**GaAlAs2 (P-4m2): minimum direct gap against biaxial strain in the (001) plane**

At which biaxial strain in the (001) plane does the minimum direct gap of GaAlAs2 (P-4m2) reach 1.586 eV, within 0.020 eV? Calculations with HSE06@PBE in GPAW 26.7.0 answer this. Structure relaxation was done separately, with PBE. We can run at -2, -1, 0, +1 and +2 %. No other settings are possible.

We start at -1 %. The result is 1.637 eV. The value is above the target. The direction is not yet known, so a second run follows at 0 %. It gives 1.577 eV. This is within the tolerance of the target, 1.586 eV. The search ends here, after two runs.